We search 8 crystals of space group R3m for one with a basal-plane lattice thermal conductivity at 300 K of 140.6 W/(m K), within 0.8 W/(m K). Each candidate is calculated in turn with PBEsol in the unnamed code. Below, each candidate is shown with its mean atomic mass, which is known beforehand.

| candidate | mean atomic mass (u) |
|---|---|
| Al7Sb3As4 | 61 |
| Ga3AlN4 | 37 |
| Ga7Sb3As4 | 82 |
| In7Sb3As4 | 105 |
| Mg2Cd2HgTe5 | 111 |
| AlGa2In2As5 | 77 |
| Al3In2As2P3 | 55 |
| Al2GaIn2Sb5 | 96 |

The choice is guided by a trend seen in earlier results for crystals of space group R3m: a higher mean atomic mass mostly means a lower basal-plane lattice thermal conductivity at 300 K.

First we calculate Al2GaIn2Sb5 and obtain 12.3 W/(m K). Since the value is too low, we move to Ga3AlN4, which has a lower mean atomic mass (37 u). The result is 140.2 W/(m K). This crystal meets the target of 140.6 W/(m K), so the search stops after two runs.